# Minimum optical phonon frequency of GaAlSb2 (P-4m2) as a function of pressure

We seek the pressure at which GaAlSb2 (P-4m2) has a minimum optical phonon frequency of 36.3 cm⁻¹, to within 1.0 cm⁻¹. The minimum optical phonon frequency is calculated with PBEsol using Quantum ESPRESSO 7.5. Consider only 0, 2, 4 and 6 GPa, since runs at any other setting are not possible here.

The first run, at 2 GPa, gives 50.5 cm⁻¹. The result exceeds the target. With only one run the direction is unknown, so we calculate at 4 GPa as well and obtain 44.1 cm⁻¹.

A straight line through the last two runs reaches the target at about 6.4 GPa. The nearest available setting is 6 GPa, which gives 36.5 cm⁻¹. The target is met at 6 GPa, where the calculation gives 36.5 cm⁻¹. This required three runs.